The minimum direct gap of SiGe3 (R3m) as a function of thickness of a hydrogen-capped film with (11-20) faces

Calculations with LDA in VASP are used to answer one question: at which thickness of a hydrogen-capped film with (11-20) faces does SiGe3 (R3m) reach a minimum direct gap of 1.1 eV, within 0.1 eV? A different method, r2SCAN, was used to relax the structures first. The choice is restricted. Runs are possible at 4, 6, 7.9 and 9.9 Å, and not at values in between.

At 9.9 Å, the starting point, the value comes out as 0.9 eV. The opening run, at one extreme of the settings, fell short of the target. Because of this, only settings on one side are left. We try 7.9 Å next and obtain 1.1 eV. That is close enough to 1.1 eV, and we can stop here.